Finding the biaxial strain in the (0001) plane that gives MgZnO2 (R3m) a chosen band gap

At which biaxial strain in the (0001) plane does the band gap of MgZnO2 (R3m) reach 4.163 eV, within 0.007 eV? Calculations with PBE0@PBE in GPAW 26.7.0 answer this. All structures used here had first been relaxed with PBEsol. Only the settings -2.4, -1.2, 0, +1.2 and +2.4 % are available for runs.

The result of the first run, at +1.2 %, is 4.149 eV.

With the result too low and only one point so far, a second run at +2.4 % is needed. It yields 4.094 eV.

Going in the other direction, the next run at −1.2 % gives 4.217 eV.

The last two results, joined by a straight line, reach the target at about +0.4 %. A run at 0 %, the nearest setting, gives 4.186 eV.

Neither of the adjacent settings 0 % and +1.2 % gives a result within the tolerance, although the target of 4.163 eV lies between them. The nearer one is +1.2 %, with 4.149 eV. If the result varied linearly between them, the target would be reached at about +0.7 %.